**BaSnO3 (cubic perovskite): solving for the strain along [110] under uniaxial stress that yields a given minimum direct gap**

Goal of this workflow: a minimum direct gap of 1.375 eV (within 0.004 eV) for BaSnO3 (cubic perovskite), reached by adjusting the strain along [110] under uniaxial stress. Each run is a PBEsol calculation in GPAW 26.7.0. The settings available for a run are -1.5, -0.75, 0, +0.75 and +1.5 %, and nothing in between.

The first run, at 0 %, gives 1.352 eV. Since the result falls short and a single run shows no direction, we check -1.5 % as well. There the value is 1.376 eV. Since the value is within the tolerance, the workflow stops at this point.